Calculations with EAM in LAMMPS 22 Jul 2025 determine the shear strain between [0001] and [11-20] that brings the mean nearest-neighbour distance of AlCu4 (R-3m) to 2.5005 Å within 0.0030 Å. The available settings are limited to 0, +1.8, +3.6 and +5.4 %.

Starting at 0 %, the result is 2.5529 Å.

The first run used the extreme setting, and its value was too high, so only settings on one side remain. Next is +1.8 %, giving 2.5346 Å.

By a straight line through the last two runs, the target lies at about +5.2 %. Run at +5.4 %, the nearest available: 2.4991 Å.

That matches 2.5005 Å within tolerance, and the search stops here, after three runs.